We search 10 crystals that contain zinc for a longitudinal speed of sound of 4.863 km/s, within 0.100 km/s. The calculations use r2SCAN in the unnamed plane-wave code. One candidate is done at a time.

From earlier calculations, the mean nearest-neighbour distance is known for every candidate. It is listed below.

```
candidate            structure  mean nearest-neighbour distance (Å)
MgZr4ZnO10                Amm2                               2.0232
ZnCd3Te2S2                Cmm2                               2.5279
MgZnGe2O6                   R3                               1.8948
Zn2SiGeAs4                 I-4                               2.3982
Zn2TeSe                    R3m                               2.5037
KZnF3         cubic perovskite                               2.1908
ZrZnN2                    P3m1                               2.0354
ZnGeSbP             I2_12_12_1                               2.4478
MgZnS2                    P3m1                               2.3646
ZnGa2CdCu2S6                P1                               2.3004
```

Earlier data on crystals that contain zinc help here. Those with a larger mean nearest-neighbour distance tend to have a lower longitudinal speed of sound. So the mean nearest-neighbour distance points to the next candidate. Start with ZrZnN2. Result: 7.069 km/s. Too high. Next comes a crystal with a larger mean nearest-neighbour distance, ZnGeSbP (2.4478 Å). Result: 4.841 km/s. The result is within the tolerance. The search ends with this crystal.